Among 11 crystals of space group P3m1 that contain oxygen, I looked for one with a minimum direct gap of 0.997 eV to within 0.100 eV, running PBEsol in the unnamed plane-wave code on one candidate after the other. Here is the formation energy of each candidate, taken from earlier calculations:

| candidate | formation energy (eV/atom) |
|---|---|
| MgZnSnO3 | −1.667 |
| ZrSi2SnO8 | −2.390 |
| TiSi3O8 | −2.865 |
| SiGe2SnO8 | −1.764 |
| MgZn7O8 | −1.617 |
| ZrSiGe2O8 | −2.274 |
| Si3CO8 | −2.243 |
| HfSi3O8 | −2.891 |
| Cd2H2BrClO2 | −1.114 |
| Si2SnCO8 | −1.881 |
| ZrSi3O8 | −2.877 |

Among crystals of space group P3m1 that contain oxygen, a higher formation energy has mostly gone with a smaller minimum direct gap in earlier results, so the next candidate is chosen accordingly. I started with ZrSi2SnO8 and got a minimum direct gap of 3.215 eV. The result is above the target, so I moved to a crystal with a higher formation energy, namely MgZn7O8 at −1.617 eV/atom. It gives 0.875 eV. Linearly, the last two results point to a formation energy near −1.657 eV/atom. The next candidate is MgZnSnO3, whose formation energy of −1.667 eV/atom is nearest, and it gives 1.060 eV. That result is within the tolerance of the target, so this is the crystal the search was after.